Goal: find the biaxial strain in the (001) plane at which the volume per atom of AlGa4As5 (I-4) reaches 23.31 Å³, within 0.03 Å³. Calculations with PET-OMat-S in UPET 0.3.1. The available settings are -2.4, -1.6, -0.8 and 0 %, and no others can be run.

At 0 % the result is 23.76 Å³. Current result: too high. Because stretching a crystal usually gives it more volume, −0.8 % is the setting to try next. The run gives 23.54 Å³. A straight line through the last two runs reaches the target near −1.64 %. Nearest available setting −1.6 % gives 23.32 Å³. This is within tolerance of the target, so the search ends.